The aim here is to find the share of Si replaced by Sn at which Si3Ge7 (Imm2) has a mean nearest-neighbour distance of 2.429 Å to within 0.009 Å. We address this with PBEsol in GPAW. Runs are available at 0, 33.3, 66.7 and 100 % and at no other settings.

The first run, at 100 %, gives 2.519 Å. Because the first run was already at a limit of the range and came out too high, the remaining choices all fall on one side. 66.7 % was next in line and produced 2.487 Å. Following a straight line through the two most recent runs, we expect the target around 6 %. At 0 %, the nearest available setting, we obtain 2.403 Å. From a straight line through the last pair of results, the target should be reached near 21 %. The nearest setting available to us is 33.3 %, and it yields 2.446 Å. We could not find a setting within the tolerance of the target. The neighbouring settings 0 % and 33.3 % give results on either side of 2.429 Å, and 33.3 % is the closer one at 2.446 Å. A linear estimate between them reaches the target near 20 %.